This search uses PBEsol in the unnamed plane-wave code to find out at which share of Y replaced by Sc the lattice parameter a of YCu (CsCl type) comes to 3.35 Å, within 0.01 Å. The available settings are limited to 0, 25, 50, 75 and 100 %.

At 100 %, the first result is 3.21 Å. Run one used an extreme setting, and its value was too low. That leaves settings on one side only, and 75 % comes next, giving 3.27 Å. A straight line through the last two runs reaches the target at about 42 %. The nearest available setting is 50 %, which gives 3.32 Å. Drawing a straight line through the last two results puts the target near 35 %. We run the nearest available setting, 25 %, and get 3.37 Å. This one has no exact answer. 25 % and 50 % sit next to each other and their results enclose 3.35 Å, but both are outside the tolerance. 25 % gives the closest value, 3.37 Å. Drawing a straight line between the two results, the target would be reached at around 35 %.